Which of 11 crystals of space group Pm reaches a minimum direct gap of 1.145 eV, within 0.100 eV? Each candidate is calculated in turn with PW91 in GPAW. All structures used here had previously been relaxed with PBEsol.

The candidates and their known mean atomic mass are these:

```
candidate    mean atomic mass (u)
MgZn3O4                     35.56
Ba2TeSeO6                   57.72
Sr2TeSeO6                   47.78
Zn2Pb2Te3S                 120.00
Ca2TeSeO6                   38.27
MgSn3O4                     55.55
Si5GeN8                     23.22
GaInAsP                     72.61
Pb2TeSeO6                   71.70
Al4Ga4As5P3                 53.40
Mg4ZnCdAs4                  57.47
```

Earlier results for crystals of space group Pm show that those with a higher mean atomic mass mostly have a smaller minimum direct gap. The choice of candidate follows this rule.

1. First, GaInAsP is calculated, giving 0.307 eV.
2. This result is too low, so a crystal with a lower mean atomic mass is taken next: MgSn3O4, with a mean atomic mass of 55.55 u. It gives 1.171 eV.

This is the crystal in question, and no further candidates need be examined.